Identification of a crystal with a given band gap among crystals that contain cadmium

One of 9 crystals that contain cadmium is to be identified whose band gap comes to 0.902 eV, within 0.050 eV. The candidates are calculated in turn with PBEsol in Quantum ESPRESSO 7.5. For each candidate, the table below gives the formation energy obtained in previous calculations.

| candidate | structure | formation energy (eV/atom) |
|---|---|---|
| ZnCd3Te4 | P3m1 | -0.3539 |
| Mg3Zn2CdTe6 | Cm | -0.5890 |
| LiCdPt6 | P4/mmm | -0.2695 |
| CdCo | P6/mmm | 0.3272 |
| Cd3PbTe4 | R3m | -0.2853 |
| CaAlCd | P-62m | -0.2439 |
| MgZnCd2Se4 | P222_1 | -0.7407 |
| ZnBeCdTe3 | P3m1 | -0.3098 |
| Ti3CdNi3Si2 | Amm2 | -0.5277 |

For crystals that contain cadmium, previous calculations indicate that the band gap is mostly smaller where the formation energy is higher. The candidates are selected on this basis.

ZnBeCdTe3 is calculated first and gives 1.145 eV. Since the value is too high, the search moves to a higher formation energy and takes CaAlCd (-0.2439 eV/atom), which yields 0.000 eV. The last two results, connected by a straight line, point to a formation energy of about -0.2958 eV/atom. The next candidate is therefore Cd3PbTe4, whose formation energy of -0.2853 eV/atom is closest. Its result is 0.894 eV. This crystal is therefore the one sought, and the search ends.